This entry seeks a crystal with a minimum direct gap of 1.65 eV, within 0.10 eV, among 11 crystals that contain indium. Each candidate is calculated in turn with r2SCANh, using VASP 6.6.1. Structural relaxation had been carried out earlier with PBE. For all candidates the mean atomic mass is available in advance:

```
candidate   structure  mean atomic mass (u)
In2Te3           Imm2                 122.5
In4AsP3          Amm2                  78.4
InSb         wurtzite                 118.3
AlInO3       P6_3/mmc                  38.0
AlGaIn2As4         Pm                  78.3
Sc2InN3         P-3m1                  41.1
In2AsP           P3m1                  83.9
ScInO3       P6_3/mmc                  41.6
AlIn3As4        P-43m                  83.9
AlIn3SbP3        Amm2                  73.3
InCuO2       P6_3/mmc                  52.6
```

Earlier results for crystals that contain indium show that those with a higher mean atomic mass mostly have a smaller minimum direct gap. This guides the choice of candidate.

The search begins with In4AsP3, which gives 1.01 eV. The result falls short of the target. The next candidate is therefore AlIn3SbP3, whose mean atomic mass is lower at 73.3 u, and it yields 1.02 eV. With the result below the target, InCuO2 follows, having a mean atomic mass of 52.6 u, which is lower. Its result is 1.98 eV. The search ended without a match. On the results so far and the rule that guided the search, the wanted crystal should have a mean atomic mass between 52.6 u and 73.3 u, but none of the untried candidates falls within that range. The closest result was that of InCuO2, at 1.98 eV.